### Searching crystals of three elements for a chosen band gap

Calculations with RPBE in Quantum ESPRESSO search 10 crystals of three elements for a band gap of 2.34 eV, within 0.10 eV, one candidate at a time. The structures we use had previously been relaxed with a different method, PBE. The known mean atomic mass of the candidates is collected in the following table.

| candidate | structure | mean atomic mass (u) |
|---|---|---|
| Ga3AlN4 | Pm | 37 |
| ZnCu2Ag | Heusler | 75 |
| AlInO3 | R32 | 38 |
| HfTi3O8 | Cm | 38 |
| Al3Ga5O12 | P1 | 31 |
| K4ZnP2 | R-3m | 41 |
| Al5As3P2 | R3m | 42 |
| NaTaO3 | P4/mbm | 50 |
| TiNb3N4 | R-3m | 48 |
| PdPtSi2 | Pmc2_1 | 89 |

Among crystals of three elements, a higher mean atomic mass mostly goes with a smaller band gap, as earlier results show. The search uses this to pick candidates.

The search starts with HfTi3O8, whose band gap comes out at 2.10 eV.

Since the value is too low, the search moves to Ga3AlN4, whose mean atomic mass is lower at 37 u. Its result is 2.33 eV.

With this result, the search has found the crystal it looks for.